To find which of 14 crystals that contain copper reaches a formation energy of -1.9761 eV/atom (within 0.0800 eV/atom), I ran MACE-MPA-0 in MACE on one candidate after another. Earlier calculations give the mean nearest-neighbour distance of each candidate, listed in the table below.

| candidate | structure | mean nearest-neighbour distance (Å) |
|---|---|---|
| Cu5W | P6_322 | 2.586 |
| Zn3CuSbO6 | R-3c | 2.009 |
| LaCuPb | P6_3/mmc | 2.948 |
| LiCuSn | P6_3/mmc | 2.711 |
| CuGeSe3 | R3c | 2.526 |
| ZnCuSn2O6 | R3 | 2.068 |
| Lu2CuO4 | I4/mmm | 2.082 |
| Al2CoCu2 | Imm2 | 2.478 |
| CuO2 | rutile | 1.907 |
| Al4CoCu | P4/mmm | 2.458 |
| CuSnP2 | I-42d | 2.358 |
| MgHfCu2O4 | P-3m1 | 1.884 |
| CoCu5 | P2/m | 2.522 |
| ThCu2 | P6/mmm | 2.725 |

For crystals that contain copper, earlier results show that those with a larger mean nearest-neighbour distance mostly have a higher formation energy, so I used that to guide the choice.

I began with ZnCuSn2O6. Its formation energy comes out at -1.4549 eV/atom. With the value too high, the next candidate is MgHfCu2O4, with a smaller mean nearest-neighbour distance (1.884 Å). It yields -1.9379 eV/atom. This is the one, and the search ends here.